Using VASP with r2SCAN, I determine at which strain along [0001] under uniaxial stress the uniaxial stress of CaBe2As2 (P-3m1) is 2.17 GPa, to within 0.30 GPa. My calculations are restricted to the settings -2, -1, +1 and +2 %, so I cannot evaluate any value in between.

I start at −1 %. The result is −1.44 GPa. The result so far is too low. Since more stretching needs more tensile stress, I move to +2 %, which gives 2.78 GPa. The target lies between the results at −1 % and +2 %, so I run at +1 %, which lies between them. It gives 1.41 GPa. The search ends without a match. Neighbouring settings +1 % and +2 % bracket the target of 2.17 GPa, yet both results stay outside the tolerance. I record +2 % as the closest, with 2.78 GPa, and note that linear interpolation puts the target at about +1.6 %.